We are looking among 12 crystals of space group Cc for one with a band gap of 0.897 eV, give or take 0.070 eV. Candidates are calculated one by one with LDA in GPAW.

We already have the mean nearest-neighbour distance of every candidate from earlier calculations. The table sums it up.

| candidate | mean nearest-neighbour distance (Å) |
|---|---|
| HfSiN2O | 1.720 |
| Ga3As2P | 2.384 |
| Pd4Ge2SnPb | 2.546 |
| Be3Te2S | 2.193 |
| Al3BP4 | 2.153 |
| Ga3AlAs4 | 2.435 |
| Ga2Te3 | 2.576 |
| Nb3AsP2 | 2.504 |
| GeSeS | 2.270 |
| Al3GaP4 | 2.353 |
| Ga2S3 | 2.250 |
| Al3AsP2 | 2.367 |

The choice is guided by earlier results for crystals of space group Cc, where a larger mean nearest-neighbour distance usually came with a smaller band gap. For the first candidate, Al3AsP2, the band gap is 1.355 eV. Since the value is too high, we try Nb3AsP2, which has a larger mean nearest-neighbour distance of 2.504 Å. Result: 0.000 eV. The straight line through the two most recent results hits the target at about 2.413 Å in mean nearest-neighbour distance. Nearest remaining is Ga3AlAs4, at 2.435 Å, giving 0.759 eV. A linear estimate from the last two points lands at about 2.422 Å for mean nearest-neighbour distance. The closest remaining candidate is Ga3As2P (2.384 Å), which gives 0.879 eV. This is the crystal we were looking for, so the search stops after four runs.